Which of 10 crystals that contain aluminium comes to an effective electron mass of 0.344 mₑ, within 0.008 mₑ, is found by calculating the candidates one after another with LDA in GPAW. The atomic positions and cell shapes come from an earlier relaxation with PBEsol, a different method from the one used for the values themselves. Here is the band gap for each candidate, as found in earlier calculations.

| candidate | structure | band gap (eV) |
|---|---|---|
| YAl2InO6 | P-3m1 | 2.627 |
| YAlGa2N4 | P-42m | 1.547 |
| ScAlGa2O6 | Cm | 3.326 |
| Al3InO6 | Cm | 1.479 |
| Al2InAsP2 | P3m1 | 1.312 |
| Al3Ga2InP6 | Cm | 1.333 |
| Al3GaAs2P2 | Pm | 1.200 |
| Ga3AlN4 | Amm2 | 2.393 |
| CaHfAl2O6 | Imm2 | 4.072 |
| Al2O3 | C2/m | 4.567 |

Among crystals that contain aluminium, a larger band gap has mostly gone together with a larger effective electron mass in earlier results, and the search makes use of this. First in line is Al3Ga2InP6, with a result of 0.240 mₑ. The last result lies below the target, which calls for a larger band gap. The candidate YAlGa2N4, at 1.547 eV, yields 0.215 mₑ. Contrary to what the band gap suggested, YAlGa2N4 takes the result further from the target. The rule of thumb has its limits, and we carry on. Since the value falls short, the search moves to Ga3AlN4, whose band gap of 2.393 eV is larger. It gives 0.207 mₑ. The rule of thumb does not hold for Ga3AlN4, whose result moved away from the target. Other things besides the band gap matter, so the search continues. Since the value falls short, the search moves to ScAlGa2O6, whose band gap of 3.326 eV is larger. It gives 0.346 mₑ. This is close enough to the target of 0.344 mₑ, so this crystal is the one the search was looking for, found after four runs.